# Locating a required formation energy among crystals of four elements

Find, among 13 crystals of four elements, one with a formation energy of −1.060 eV/atom within 0.100 eV/atom. Each candidate is calculated in turn with LDA in SIESTA. Start from mean nearest-neighbour distance, known for each candidate from earlier calculations.

```
candidate   structure  mean nearest-neighbour distance (Å)
Ti4Pb2O9F2       C2/m                                1.973
CdCu2GeTe4      I-42m                                2.583
AlGa2SbAs2       P3m1                                2.473
Ta2SbAsO8          P1                                1.923
Al4TeSe2S        P3m1                                2.468
TiMoCN            R3m                                2.101
Ga3InAs2P2         Cm                                2.394
Co4NiCuS8       F-43m                                2.176
HgSnTeSe          R3m                                2.919
Li2TaNbO6         R-3                                1.955
Al3Ga2AsP4        R3m                                2.363
MgSnTeSe        P-6m2                                2.701
YSc2InN4        I-4m2                                2.222
```

Use the trend found earlier for crystals of four elements: a larger mean nearest-neighbour distance mostly means a higher formation energy.

1. The first candidate is Ga3InAs2P2, with a formation energy of −0.317 eV/atom.
2. This is too high, so a crystal with a smaller mean nearest-neighbour distance comes next: Co4NiCuS8, with a mean nearest-neighbour distance of 2.176 Å. It gives −0.711 eV/atom.
3. A linear estimate places the target at about 1.983 Å in mean nearest-neighbour distance. Of the remaining crystals, Ti4Pb2O9F2 (1.973 Å) is nearest. Result: −3.161 eV/atom.
4. The last two results, on a straight line, meet the target at a mean nearest-neighbour distance of about 2.147 Å. Nearest among those left: TiMoCN, 2.101 Å, giving −1.127 eV/atom.

Its value matches −1.060 eV/atom within the tolerance, so this is the crystal looked for.